# Matching a target density within crystals of space group Pmmn

This search covered 9 crystals of space group Pmmn and sought a density of 5.8 g/cm³, within 0.4 g/cm³. Each candidate was calculated individually with PBE using VASP 6.6.1. The previously known mean atomic mass of the candidates is tabulated below.

```
candidate   mean atomic mass (u)
NaC2                        15.7
Zr2PdSi4Ge                  59.2
Al2O5                       19.1
DyW2                       176.7
Hf                         178.5
Si3B                        23.8
CdS                         72.2
Tm2MgC2                     77.2
LiSe                        43.0
```

Earlier results for crystals of space group Pmmn showed that those with a higher mean atomic mass mostly had a higher density. This trend guided the choice of candidates.

1. We began with Tm2MgC2, which gave 7.4 g/cm³.
2. To lower the result, we selected LiSe, whose mean atomic mass of 43.0 u was lower, and obtained 4.0 g/cm³.
3. A linear estimate based on the last two results gave a mean atomic mass of about 61.1 u. The candidate Zr2PdSi4Ge, with 59.2 u, was closest and resulted in 5.7 g/cm³.

The result met the target of 5.8 g/cm³ within the tolerance, and this crystal was taken as the one sought.